The goal is a maximum zone-centre phonon frequency without LO shift of 599 cm⁻¹, within 10 cm⁻¹, among 12 crystals that contain carbon. Each candidate is calculated in turn, using SevenNet-l3i5 in SevenNet. Earlier calculations give the mean nearest-neighbour distance of each candidate, listed below.

```
candidate        mean nearest-neighbour distance (Å)
Hf2TiCN2 (Imm2)                                 2.22
HfMoSiC (R3m)                                   2.31
Zr3Si5C8 (P3m1)                                 1.95
Ti4P2C (P-62m)                                  2.24
TaNbC2 (P4/mmm)                                 2.25
TaV2C3 (P-6m2)                                  2.04
VSiSnC (P3m1)                                   2.07
Ta5Al2C3 (R-3m)                                 2.33
TiZnCS (R3m)                                    2.08
Ta2VCN2 (P3m1)                                  2.17
Nb2WCN2 (I4mm)                                  2.15
NbAlWC (P-6m2)                                  2.32
```

Earlier results for crystals that contain carbon show that those with a larger mean nearest-neighbour distance mostly have a lower maximum zone-centre phonon frequency without LO shift. This guides the choice of candidates.

The first candidate is Ti4P2C, with a maximum zone-centre phonon frequency without LO shift of 574 cm⁻¹.

The value lies below the target. Next is Hf2TiCN2, whose mean nearest-neighbour distance of 2.22 Å is smaller, and it gives 601 cm⁻¹.

This crystal is the one sought, so the search ends after two runs.